There are 11 crystals that contain chlorine to choose from. We want one with a minimum direct gap of 6.21 eV, give or take 0.20 eV. Each candidate is calculated in turn with PBEsol0 in VASP. These calculations start from structures that were already relaxed with PBEsol. We already know the mean atomic mass of all candidates. Here it is.

\begin{tabular}{lr}
\hline
candidate & mean atomic mass (u) \\
\hline
Cs2GeI3Cl3 (R3m) & 91.7 \\
Cs2SnI3Cl3 (R3m) & 96.8 \\
Na5BrCl4 (R-3m) & 33.7 \\
Cs2PbI3Cl3 (R3m) & 106.7 \\
Cs2HfI3Cl3 (R3m) & 103.5 \\
Cs2Pb2IBr2Cl3 (Pmm2) & 107.3 \\
AlAgCl4 (P-42c) & 46.1 \\
CaCdAsCl (P-6m2) & 65.7 \\
CsCl (CsCl type) & 84.2 \\
BaLaBiCl8 (C2) & 69.9 \\
AlCuCl4 (P-42c) & 38.7 \\
\hline
\end{tabular}

Earlier results for crystals that contain chlorine show a pattern. Those with a higher mean atomic mass mostly have a smaller minimum direct gap. This guides the choice of the next candidate. The search begins with CaCdAsCl. The calculation gives 1.37 eV. That is too low. So the next crystal should have a lower mean atomic mass. We pick Na5BrCl4, with 33.7 u. It gives 6.14 eV. The result is within the tolerance of the target value. This crystal is the answer.